For 10 crystals that contain indium, the Debye temperature is computed candidate by candidate with PET-MAD-S 1.6 in UPET until one reaches 286.8 K within 5.0 K.

For each candidate, the mean nearest-neighbour distance is available from earlier calculations and is given in the table below.

```
candidate	structure	mean nearest-neighbour distance (Å)
In2CuBiSe2	I-4m2	2.598
Ga2In2BiSbP2	P3m1	2.582
Ga3InSb4	P-43m	2.690
Li2AlInTe4	I-4	2.684
Ti4InSbC2	P-6m2	2.344
In5As2P3	R3m	2.577
LiY2Zn8In	Pmmm	2.657
Ga3InSb2P2	Fmm2	2.489
In2TeS	Fdd2	2.626
Ga2In6Te6SeS	P1	2.917
```

For crystals that contain indium, a lower Debye temperature is mostly found together with a larger mean nearest-neighbour distance, according to earlier results. Candidates are chosen accordingly.

The first calculation, for In2CuBiSe2, yields 187.1 K.

The value falls short of the target. Ga3InSb2P2, whose mean nearest-neighbour distance is smaller at 2.489 Å, is calculated next. It gives 287.1 K.

This is the crystal that was sought, and the search ends.